Finding the biaxial strain in the (0001) plane that gives Cd2AsBr (P3m1) a chosen maximum zone-centre phonon frequency without LO shift

Runs in VASP with PBEsol are used to find the biaxial strain in the (0001) plane at which the maximum zone-centre phonon frequency without LO shift of Cd2AsBr (P3m1) comes to 204.6 cm⁻¹, to within 0.5 cm⁻¹. The available settings are -0.5, 0, +0.5 and +1 %, and no others.

First run at 0 %: the result is 209.9 cm⁻¹. That is too high, and one run does not show which way to go. A second run at +1 % gives 204.3 cm⁻¹. The result is within the tolerance. The search is complete after two runs. By interpolation, the setting for exactly 204.6 cm⁻¹ is about +0.946 %.